**Finding the share of Sb replaced by Bi that gives Sb (bcc) a chosen mean nearest-neighbour distance**

The question here is at which share of Sb replaced by Bi the mean nearest-neighbour distance of Sb (bcc) reaches 3.230 Å, to within 0.008 Å. We answer it with PBEsol calculations in GPAW 26.7.0. Keep in mind that the search is limited to the settings 0, 25, 50, 75 and 100 %, because runs can only be carried out at these.

We begin at 25 % and obtain 3.273 Å. This is too high, and a single run does not tell us which way to go. So we make a second run, at 50 %, which gives 3.313 Å. We stepped the wrong way. Going the other way, to 0 %, gives 3.228 Å. The value is within the tolerance, which completes the search after three runs.

All runs mentioned so far appear below, listed in the order they were made.

```
share replaced (%)  mean nearest-neighbour distance (Å)
25                                                3.273
50                                                3.313
0                                                 3.228
```